This section determines, by PET-OMAD-S calculations in UPET, the strain along [001] under uniaxial stress for which the density of CuWO4 (P-1) is 7.80 g/cm³, within 0.01 g/cm³. No settings other than 0, +1, +2 and +3 % are accessible to calculation.

The first run, at 0 %, gives 7.82 g/cm³.

At this stage the result was too high. It is known that stretching a crystal usually lowers its density. Accordingly, the search moved to +1 %, where the calculated value was 7.76 g/cm³.

For 0 % the result was 7.82 g/cm³, the closest obtained to the target of 7.80 g/cm³. It nevertheless lies outside the tolerance, as does the result for the other neighbouring setting, and no setting between 0 % and +1 % is available. Linear interpolation between them gives about +0.3 %.